## Search for a chosen Debye temperature among crystals that contain yttrium

A Debye temperature of 229 K, within 20 K, is sought among 16 crystals that contain yttrium. Candidates are calculated one after another with PET-OMat-S in UPET 0.3.1. Earlier calculations provide the volume per atom of all candidates. They are collected in the table below.

```
candidate           volume per atom (Å³)
YIr2ReSi2 (Cmmm)                   16.60
Y2Sc5InN8 (Pm)                     12.52
Y3Pt4 (R-3)                        20.77
LaYRh6Sn4 (P6/mmm)                 20.12
YSc3GaN5 (Cm)                      11.96
YAuS2 (P3m1)                       24.66
LaYRh2As2 (Pmm2)                   21.32
CeYZn2Cu2P4 (Pc)                   18.22
Y3Au3Se5S (R3)                     27.37
LuYMgAl (F-43m)                    24.08
YScInN3 (C2/m)                     13.17
YRh3B (Pm-3m)                      14.79
YAs (rock salt)                    24.77
YAl2GaN4 (Cm)                      12.77
BaYSiH (P-6m2)                     25.24
LaYRh2As2 (Imm2)                   21.30
```

Earlier results for crystals that contain yttrium suggest a rule. A larger volume per atom mostly comes with a lower Debye temperature. Candidates were chosen with this in mind.

YScInN3 is calculated first. Its Debye temperature comes out as 559 K. This is too high. A crystal with a larger volume per atom is next. This is LuYMgAl, with a volume per atom of 24.08 Å³. It gives 286 K. The last two results define a straight line. It reaches the target near a volume per atom of 26.36 Å³. Y3Au3Se5S, with 27.37 Å³, is closest. It yields 146 K. A straight line through the last two results puts the target at a volume per atom of about 25.42 Å³. Of the remaining candidates, BaYSiH comes nearest, with 25.24 Å³. It gives 242 K. This is the crystal that was looked for. No further crystals were checked.